Search among crystals that contain silicon for a target minimum direct gap

A minimum direct gap of 0.386 eV, within 0.070 eV, is looked for among 10 crystals that contain silicon. Candidates are calculated singly with r2SCAN in VASP 6.6.1.

From earlier calculations, the following values of volume per atom are available for the candidates:

| candidate | structure | volume per atom (Å³) |
|---|---|---|
| MgSiSb2O8 | Amm2 | 12.475 |
| Ti2SiSnO8 | Pmmm | 10.287 |
| BaSrSi | half-Heusler | 40.131 |
| HfSiO4 | P4/mmm | 9.329 |
| SiGe7 | P-4m2 | 22.394 |
| CdCu2SiTe4 | Ama2 | 28.121 |
| HfSi2GeO8 | P2 | 10.230 |
| SiSn | C2/c | 26.821 |
| Si2GeSnSe8 | P3 | 37.145 |
| TiSi3O8 | Cmmm | 8.442 |

The candidates were chosen with the help of a trend seen in earlier results for crystals that contain silicon: where the volume per atom is larger, the minimum direct gap is mostly smaller.

For CdCu2SiTe4, the first candidate, a minimum direct gap of 0.538 eV is calculated.

The value lies above the target, and a candidate with a larger volume per atom is taken: Si2GeSnSe8 (37.145 Å³), which gives 0.367 eV.

This crystal matches the target of 0.386 eV within the tolerance and is taken as the result of the search.